Which of 13 crystals that contain cadmium has an effective electron mass of 0.27 mₑ, within 0.01 mₑ? The effective electron mass is calculated with PBEsol in GPAW 26.7.0, one candidate at a time. The table gives the minimum direct gap of the candidates, known from earlier calculations.

```
candidate,minimum direct gap (eV)
CsKCdSe2 (P-4m2),1.2
Mg2ZnCdSeS3 (Cm),2.0
Cd5PbSe4S2 (Cm),1.3
Mg3Cd3P4 (P-42m),0.4
BeCd2TeSe2 (P3m1),0.9
ZnCd7Se8 (P3m1),0.5
Nb2Cd2O7 (Fd-3m),2.4
Cd2SiGeO6 (R-3),1.8
KCdCO3F (P-6m2),2.0
ZnCdSiO4 (Imma),1.1
Cd2Pb2Te3Se (P3m1),1.4
Mg2Cd2SiGeO8 (Imm2),1.7
CsYCdSe3 (Cmcm),2.1
```

Earlier results for crystals that contain cadmium show that those with a larger minimum direct gap mostly have a larger effective electron mass. This guides the choice among the candidates.

Starting with ZnCdSiO4, the result is 0.25 mₑ.

Too low, so the search moves to a larger minimum direct gap. The choice is CsKCdSe2, with 1.2 eV, which gives 0.27 mₑ.

Its result meets the target of 0.27 mₑ within the tolerance, and the search among the crystals ends.